Calculations with PBEsol, run in CP2K 2026.2, can tell us at which biaxial strain in the (0001) plane the mean nearest-neighbour distance of ZrHf2CN (R3m) comes to 2.2108 Å, within a tolerance of 0.0006 Å. It helps to keep in mind that the calculations cover just -1.5, -1, -0.5 and 0 %, and nothing beyond these settings.

The first run, at 0 %, gives 2.2218 Å. The value so far is too high. Since stretching a crystal usually moves its atoms apart, the next setting to try is −0.5 %, on the side this points to. It gives 2.2178 Å.

A linear estimate from the last two runs puts the target near −1.38 %. The nearest setting we can use is −1.5 %, and it yields 2.2108 Å. The target of 2.2108 Å has now been reached closely enough, and the search finishes after three runs.